### Finding the biaxial strain in the (0001) plane that gives InAs (wurtzite) the right density

This search looks for the biaxial strain in the (0001) plane that brings the density of InAs (wurtzite) to 5.645 g/cm³, to within 0.020 g/cm³, using PBE in CP2K. Runs are available at -4.5, -3, -1.5 and 0 % and at no other settings.

Starting at 0 %, the calculation returns 5.279 g/cm³. So far the result is too low. Physics offers a guide here: stretching a crystal usually lowers its density. Following that hint, the next run uses −3 % and yields 5.521 g/cm³. A linear estimate from the last two runs points to roughly −4.5 %, so the next run uses the nearest available setting, −4.5 %, and yields 5.646 g/cm³. This result is close enough to the target of 5.645 g/cm³, and the search stops.